Goal: a volume per atom of 15.440 Å³ for LiZnP (half-Heusler), within 0.040 Å³, set by biaxial strain in the (001) plane. All runs are PET-OMAD-S calculations in UPET. Calculations can be set up at -2, -1, 0, +1 and +2 % and at no other settings.

Starting at 0 % gives 15.198 Å³.

The value is too low. Since stretching a crystal usually gives it more volume, the next run uses +1 %, which gives 15.417 Å³. That meets the target within the tolerance. The search stops here after two runs.